## Finding the biaxial strain in the (100) plane that gives AlGa2P3 (Cmc2_1) the wanted minimum direct gap

The aim of this search is the biaxial strain in the (100) plane that brings the minimum direct gap of AlGa2P3 (Cmc2_1) to 2.437 eV within 0.005 eV. All runs use HSE06@PBE in GPAW 26.7.0. For the structures I used geometries previously relaxed with PBEsol. For this question I am limited to the settings 0, +0.8, +1.6 and +2.4 %, and I cannot place runs between them.

At 0 % I get 2.447 eV. Since the first value, taken at one end of the available settings, was too high, the remaining candidates all lie on a single side. Next comes +1.6 %, and it gives 2.397 eV. With the target bracketed by 0 % and +1.6 %, I chose +0.8 % between them. The result is 2.435 eV. Since this is within the tolerance, no further runs were needed. To reach exactly 2.437 eV, the interpolated setting would be about +0.667 %.